At which biaxial strain in its plane does the band gap of SnBiSbTe4 (single layer) come to 0.70 eV, within 0.01 eV? Calculations with PBE in PySCF give the answer. The atomic positions and cell shapes were taken from a prior relaxation with PBEsol. Results can be looked up for the settings -1, 0, +1 and +2 %, but not for any intermediate setting.

At +1 %, the first run gives 0.63 eV. Too low. Since one point says nothing about the direction, we make a second run at 0 %, which gives 0.70 eV. The result lies within the tolerance, and no further runs are needed.